At what share of Al replaced by Sn does Ti2AlC (P6_3/mmc) attain a lattice parameter a of 3.0288 Å, to within 0.0010 Å? Calculations with HSEsol in the unnamed code are used to answer this. Calculations are available only at the following settings: 0, 5.56, 12.5 and 25 %.

Starting at 25 %, one obtains 3.0512 Å.

The initial calculation was made at an extreme setting and produced a value above the target. This leaves only settings on one side, and the search proceeds to 12.5 %, for which the result is 3.0346 Å.

A straight line through the last two results reaches the target at about 8.1 %. The nearest available setting, 5.56 %, gives 3.0292 Å.

This value satisfies the tolerance, and the search therefore ends.